For AlSb (wurtzite), the biaxial strain in the (0001) plane is sought at which the volume per atom equals 29.024 Å³ to within 0.100 Å³. The calculations use PBEsol in VASP 6.6.1. Calculations are possible at -4.5, -3, -1.5 and 0 % and at no other settings.

The initial run at 0 % gives a value of 29.319 Å³.

The value obtained is too high. Physically, stretching a crystal usually gives it more volume. The search accordingly proceeds to −1.5 %, with a result of 28.665 Å³. No setting meets the tolerance. The target of 29.024 Å³ lies between the results for −1.5 % and 0 %, which are neighbouring settings, but neither result is close enough. The closer of the two is 0 %, with 29.319 Å³. A straight line between the two results reaches the target at about −0.7 %.